The question here is at which strain along [001] under uniaxial stress the uniaxial stress of Mo (bcc) reaches 4.550 GPa, within 1.000 GPa, and we answer it with PBEsol calculations in Quantum ESPRESSO. We're limited here, because the only settings available for a run are -2.4, -1.2, +1.2 and +2.4 %.

Our opening run at +2.4 % yields 9.645 GPa.

What we have so far is too high. Physics helps here: more stretching needs more tensile stress. Following that, the next setting is +1.2 %, and it gives 5.101 GPa.

That is close enough, and with two runs made the search is finished.